The question for SbSeI (Pnma) is at which share of Se replaced by S its lattice parameter c reaches 10.2151 Å, within 0.0100 Å. We answer it with PBE+D3 calculations in SIESTA 5.4.2. The calculations can be done at 0, 25, 50, 75 and 100 % and at no other settings.

A first run at 75 % yields 10.2939 Å. The value is above the target. With only one point we cannot yet see the direction, so the next run was at 100 %, giving 10.2215 Å. This lies close enough to the target value of 10.2151 Å, so no further runs are needed.